The question is at which share of Si replaced by Ge the volume per atom of SiO2 (P6_3/mmc) reaches 20.939 Å³, within 0.200 Å³. Calculations with LDA in SIESTA answer it. Each run must use one of the settings 0, 25, 50, 75 and 100 %.

Starting at 25 % gives a value of 17.895 Å³.

The target is higher. With one run only, the way to go is unclear. The next run is at 50 %. It gives 18.857 Å³.

The last step fell short. Going on to 100 % gives 21.007 Å³.

The result matches the target of 20.939 Å³ within the tolerance. The search stops after three runs.

The exact target of 20.939 Å³ corresponds to roughly 98.4 %. This follows from interpolation between the runs.